We ask which of 12 crystals of space group R3m has a band gap of 1.2 eV, within 0.2 eV, and calculate the band gap one candidate at a time with PBE in CP2K. Before these calculations, we relax the crystal structures with LDA.

The known mean atomic mass of all candidates appears in the table below.

```
candidate    mean atomic mass (u)
K2TaNbO6                     44.8
Al4GeC2                      29.2
Ga2AsP                       61.3
Al2AsP                       40.0
TiSi3O8                      21.7
CaHfO2F2                     48.1
Al3Ga4InSb8                  90.5
GaInSb2                     107.0
CaSnO3                       41.4
Al2InBSb4                    83.3
NaCNO                        16.3
Ta2Nb2SiC3                   76.5
```

Among crystals of space group R3m, a higher mean atomic mass mostly goes with a smaller band gap, according to earlier results. The search uses this to pick the next candidate.

The first candidate is K2TaNbO6, and its band gap comes out as 2.0 eV. Too high. The next candidate, Ga2AsP, has a higher mean atomic mass (61.3 u) and yields 1.2 eV. This crystal is the one the search looks for, so it ends here.